## Solution: choosing the biaxial strain in the (001) plane that gives KNaGeF6 (F-43m) its wanted volume per atom

Problem: at which biaxial strain in the (001) plane does the volume per atom of KNaGeF6 (F-43m) reach 15.49 Å³, within 0.02 Å³? Calculations with PBE in VASP answer this. At settings other than -1.5, -1, -0.5 and 0 %, no runs are possible.

At 0 %, the first run gives 15.82 Å³. The value so far is too high. Since stretching a crystal usually gives it more volume, the next setting is -0.5 %, which gives 15.71 Å³. Next comes -1.5 %, the available setting nearest to -1.50 %, where a straight line through the last two runs reaches the target. It gives 15.49 Å³. The search therefore ends here, after three runs, with a result close enough to 15.49 Å³.